The goal is a maximum atomic spin moment of 2.65 μB for Fe3Pt (Cu3Au type), with a tolerance of 0.01 μB. We vary the pressure and calculate each case with PBE in VASP. Only a fixed set of settings can be run: 0, 3, 6, 9 and 12 GPa.

Our first run is at 0 GPa. It yields 2.69 μB. The first setting tried was the outermost one available. The value it produced was too high. Only one direction is left open. The next run uses 3 GPa and returns 2.67 μB. Following the straight line through the last two runs leads to about 6.0 GPa. So the next run is at 6 GPa, which yields 2.65 μB. That is close enough to 2.65 μB, and we can stop here.